The aim here is to find the biaxial strain in its plane at which the minimum direct gap of MoO3 (single layer) reaches 3.744 eV, within 0.030 eV. This is done with calculations using HSE06 in VASP 6.6.1. Before these calculations, the crystal structures were relaxed with PBEsol, which is another method. No settings other than -1.5, -0.75, 0, +0.75 and +1.5 % can be used in the calculations.

At 0 %, the first calculation gives 3.869 eV.

This is too high, and one run alone does not show which way to go, so a second run is made at -0.75 %. It gives 3.733 eV.

This is within the tolerance of the target, so the search ends here.